We ask at which share of As replaced by P the lattice parameter c of Ga4InAs5 (I-4) reaches 5.5345 Å, within 0.0100 Å. PET-OMat-S+D3(BJ) calculations in UPET answer this. Calculations are available only at 0, 20, 60, 80 and 100 %.

Run one uses 60 % and gives 5.6278 Å. The result is too high. To find the direction, we run at 20 % and obtain 5.7218 Å. A straight line through the last two points meets the target near 100 %. We take 100 %, the nearest setting, which gives 5.5343 Å. The target is reached within the tolerance. In total, three runs were made.